### Finding the right pressure for the density of SiGe (Cm)

We looked for the pressure that brings the density of SiGe (Cm) to 3.849 g/cm³, with a tolerance of 0.007 g/cm³, using PET-MAD-S 1.6 in UPET 0.3.1. The calculations could be done at 0, 1, 2 and 3 GPa only.

The first run, at 0 GPa, gives 3.751 g/cm³. So far the value is too low. We know that pressure raises the density, so the next step was 1 GPa, which gave 3.803 g/cm³.

The linear estimate from the last two runs is about 1.9 GPa. We used 2 GPa, the nearest available setting, which gives 3.852 g/cm³. That lies within the tolerance of the target, so no more runs are needed.